Target: a minimum direct gap of 2.807 eV, with a tolerance of 0.040 eV. Candidates: 10 crystals that contain zinc. Each is calculated in turn with r2SCAN+SOC in the unnamed plane-wave code. The geometries were taken from an earlier relaxation with HSE06.

Here are the candidates with their known mean atomic masses:

```
candidate	structure	mean atomic mass (u)
Mg2Zn3TeSe4	R3m	69
ZnGeO3	Pnma	37
ZnCd4Te4Se	I-4m2	110
ZnCd2Hg2S5	Cm	85
Mg2Zn2HgSe5	I-4m2	77
Sr2ZnBiP	P2_1/m	96
ZnInAsSe	R3m	84
ZnGaAgSe3	Cm	80
Zn4BeTe2Se3	Imm2	76
Zn3Hg2Se5	Imm2	99
```

Among crystals that contain zinc, a higher mean atomic mass has mostly gone with a smaller minimum direct gap in earlier results, and this guides which candidate we try.

For Sr2ZnBiP, the first crystal calculated, the minimum direct gap is 0.561 eV. The result is below the target, which points to a crystal with a lower mean atomic mass. For ZnGeO3, with a mean atomic mass of 37 u, the value obtained is 2.800 eV. The value is within the tolerance, so the search ends with this crystal after two runs.